Which of the crystals that contain phosphorus has the wanted Debye temperature

Problem: find a crystal among 16 crystals that contain phosphorus with a Debye temperature of 188.23 K, within 10.00 K. Method: calculate the Debye temperature with PET-OMAD-S in UPET 0.3.1, candidate by candidate.

For each candidate the volume per atom is already known from earlier calculations:

```
candidate,volume per atom (Å³)
MoAsP (Cmc2_1),15.5
OsP4 (P2_1/c),15.3
In6SbAs3P2 (Cm),28.2
Al2In3P5 (I-4m2),23.3
In5Bi2AsP2 (Cm),30.3
In4AsP3 (P-4m2),26.1
AlGa4As3P2 (Cm),21.7
Sc4Sb2AsP (P2/m),21.5
Al2BP3 (Imm2),17.1
Al4InP5 (R3m),21.4
Ga5As2P2N (R3m),19.3
Al3Ga2BP6 (P3m1),18.8
Al7InAs3P5 (Cm),21.9
Al3PN2 (Imm2),13.1
AlB2SbAsP (Cm),17.3
Ca2PI (R-3m),28.5
```

Earlier results for crystals that contain phosphorus show that those with a larger volume per atom mostly have a lower Debye temperature. This guides the choice. The first candidate is Al2BP3, with a Debye temperature of 606.42 K. This is too high, so the next candidate should have a larger volume per atom: In5Bi2AsP2, with 30.3 Å³. It gives 191.50 K. This crystal meets the target of 188.23 K within the tolerance, so it is the one we wanted.